Which strain along [1-100] under uniaxial stress gives ZrHfS4 (P-3m1) the wanted mean nearest-neighbour distance

PET-OMat-S+D3(BJ) calculations in UPET are used to find at which strain along [1-100] under uniaxial stress the mean nearest-neighbour distance of ZrHfS4 (P-3m1) equals 2.547 Å, within 0.001 Å. The accessible settings are limited to -2.4, -1.6, -0.8 and 0 %, and no intermediate values can be run.

The first run, at -2.4 %, gives 2.529 Å.

Because stretching a crystal usually moves its atoms apart, a value that is too low indicates which side to search next. The choice is -1.6 %, giving 2.535 Å.

A straight line through the last two runs reaches the target at about 0.00 %. The nearest available setting is 0 %, which gives 2.547 Å.

Here the result falls within the tolerance, which concludes the search.